The question is at which biaxial strain in the (001) plane the in-plane stress of Ga4SbAs2P3 (Cm) reaches 1.132 GPa, within 0.100 GPa. We answer it with GFN1-xTB calculations in tblite. Any run has to use one of -2, -1, +1 and +2 %. Settings in between are not available.

At +1 % the result is 0.636 GPa.
We are too low at the moment. We know that more stretching needs more tensile stress. That points to +2 %, which gives 1.185 GPa.
That lands within the tolerance around the target 1.132 GPa, and we stop.
For exactly 1.132 GPa, interpolation gives a setting of about +1.90 %.